## Strain normal to the plane of BaSr2Sn3O9 (P4/mmm) as a function of biaxial strain in the (001) plane

At which biaxial strain in the (001) plane does the strain normal to the plane of BaSr2Sn3O9 (P4/mmm) reach 2.2 %, within 0.2 %? We answer this with rigid-ion Morse calculations in LAMMPS 22 Jul 2025. The accessible settings are restricted to -3, -1.5, +1.5 and +3 %.

The first run, at +3 %, gives -1.8 %. The current value is too low, and a crystal that is stretched in a plane usually gets thinner across it. The search therefore moves to +1.5 %, with -0.9 %. A straight line through the last two runs reaches the target at about -3.7 %. The nearest available setting, -3 %, gives 2.2 %. With this result within tolerance, the search for 2.2 % ends.

Below, each run is listed in the order in which it was made.

```json
[
  {"strain (%)": 3, "normal strain (%)": -1.8},
  {"strain (%)": 1.5, "normal strain (%)": -0.9},
  {"strain (%)": -3, "normal strain (%)": 2.2}
]
```